### Which of the crystals that contain zinc has the minimum direct gap I want?

I had 11 crystals that contain zinc and wanted one with a minimum direct gap of 0.409 eV, give or take 0.080 eV. Using LDA in GPAW 26.7.0, I calculated the minimum direct gap for one candidate after another. The geometries were relaxed beforehand, using PBE. Here is the mean atomic mass of each candidate, known in advance:

| candidate | mean atomic mass (u) |
|---|---|
| ZnBe3TeSe2S (Cm) | 51.25 |
| ZnSnO3 (R3c) | 46.42 |
| Zn2TeSe (P3m1) | 84.33 |
| ZnCd3Se3S (R3m) | 83.95 |
| MgZnGe2O4 (Pm) | 37.37 |
| Zn3Sn5SeS7 (P3m1) | 68.32 |
| ZnS (wurtzite) | 48.72 |
| Zn3Cd5SeS7 (P3m1) | 66.35 |
| Ta2ZnO6 (P4_2/mnm) | 58.14 |
| ZnCd2Se2S (I-4m2) | 80.03 |
| ZnSnO2 (P3m1) | 54.02 |

Earlier results offer a useful hint for crystals that contain zinc. Those with a higher mean atomic mass mostly have a smaller minimum direct gap, so I chose with that in mind. The search opens with Zn3Sn5SeS7, whose minimum direct gap turns out to be 0.664 eV. The value is too high, so the next candidate has a higher mean atomic mass: ZnCd2Se2S, at 80.03 u, giving 0.499 eV. Since the value is too high, I chose ZnCd3Se3S, with a mean atomic mass of 83.95 u, which is higher. The result is 0.435 eV. This is the crystal I was looking for, and the search ends after three runs.